Using the unnamed code and PBEsol, the refractive index of 10 crystals of space group C2/c is calculated candidate by candidate until one reaches 2.64 within 0.03. The minimum direct gap of each candidate is known from earlier calculations and is listed in the table below.

```
candidate	minimum direct gap (eV)
YNbO4	3.7
CaMgSi2O6	5.1
CaZnSi2O6	4.2
KSbS2	1.5
ThTi2O6	3.4
BiO2	1.3
Ta2O5	3.4
LiNbO3	3.7
CaCdSi2O6	3.8
Ca2VN3	1.8
```

Among crystals of space group C2/c, earlier results show that the refractive index is mostly lower where the minimum direct gap is larger. This rule guides the search.

We begin with ThTi2O6 and obtain 2.40.

To bring the value up, the next candidate has a smaller minimum direct gap: Ca2VN3 (1.8 eV). It returns 2.66.

Here we have found the crystal in question, and no further run is needed.